**Which of the crystals of space group Pnc2 that contain oxygen has the wanted lattice parameter a**

We search 11 crystals of space group Pnc2 that contain oxygen for a lattice parameter a of 5.0574 Å, allowing 0.0100 Å. The candidates are calculated one after another with MACE-MPA-0, using MACE.

We already know the mean atomic mass of each candidate. The values are these:

| candidate | mean atomic mass (u) |
|---|---|
| Sc2TaNbO8 | 40.98 |
| TiVO4 | 27.13 |
| TiGeO4 | 30.75 |
| NbAlO4 | 30.65 |
| Y2TaNbO8 | 48.30 |
| TiNbO4 | 34.13 |
| GeSnO4 | 42.56 |
| Y4S3O3 | 49.98 |
| HfSnO4 | 60.20 |
| Ti2TaNbO8 | 41.47 |
| SnSiO4 | 35.13 |

Among crystals of space group Pnc2 that contain oxygen, a higher mean atomic mass mostly goes with a larger lattice parameter a, according to earlier results. We use this to choose the next candidate.

Our first choice is Y4S3O3, and its lattice parameter a is 7.1805 Å.

Since the value is too high, we choose TiVO4, whose mean atomic mass is lower, at 27.13 u. Its result is 4.9550 Å.

From a straight line through the two latest results, we expect the target near a mean atomic mass of 28.18 u. The nearest remaining candidate is NbAlO4, with 30.65 u, which gives 4.9039 Å.

Contrary to expectation, the result for NbAlO4 lies further from the target. The mean atomic mass is only a rough guide, and we continue. Since the value is too low, we choose TiNbO4, whose mean atomic mass is higher, at 34.13 u. Its result is 5.0649 Å.

Since this result lies within the tolerance, this crystal is the one sought.